The aim is to find the biaxial strain in the (0001) plane at which the density of Cs2O (R-3m) equals 4.691 g/cm³ to within 0.010 g/cm³. Calculations were performed with PBEsol in the unnamed plane-wave code. Within this data set, the setting takes the values -1.2, 0, +1.2 and +2.4 % only.

Starting at 0 %, the calculation gives 4.615 g/cm³.

It is known that stretching a crystal usually lowers its density. As the value so far is too low, the next run used -1.2 % and yielded 4.684 g/cm³.

This is within the tolerance, and the search ends after two runs.